Here we search among 9 films that contain gadolinium for a crystal with an ionisation energy of 4.748 eV, give or take 0.090 eV. Each candidate is calculated separately with PBE in VASP.

The band gap of each candidate is already known from earlier calculations, and the table below lists it.

| candidate | crystal structure | film | band gap (eV) |
|---|---|---|---|
| GdVO4(110) | I4_1/amd | 7.7 Å | 2.630 |
| GdInN2(11-20) | R-3m | 3.5 Å | 0.266 |
| GdO(110) | zinc blende | 7.6 Å | 0.243 |
| NaGdO2(001) | I4_1/amd | 8.0 Å | 2.440 |
| KGdSeO(11-20) | R3m | 3.8 Å | 2.119 |
| GdH3O3(0001) | P6_3/m | 7.2 Å | 3.428 |
| GdAgS2(11-20) | R3m | 4.4 Å | 0.967 |
| Gd2O3(0001) | P-3m1 | 6.0 Å | 2.882 |
| GdYSb2(11-20) | R-3m | 4.4 Å | 0.536 |

For films that contain gadolinium, earlier results suggest that a larger band gap usually goes together with a higher ionisation energy. This gives us a useful hint about which candidate to try next.

1. The first candidate is GdVO4(110), and the calculation gives an ionisation energy of 7.349 eV.
2. This is too high, so we next try a crystal with a smaller band gap: GdO(110), whose band gap is 0.243 eV. It gives 2.889 eV.
3. From a linear estimate based on the last two results, the target lies at a band gap of about 1.238 eV. Among those left, GdAgS2(11-20) is nearest (0.967 eV) and gives 4.743 eV.

So this is the crystal we were looking for, with a result close enough to 4.748 eV. The search took three runs.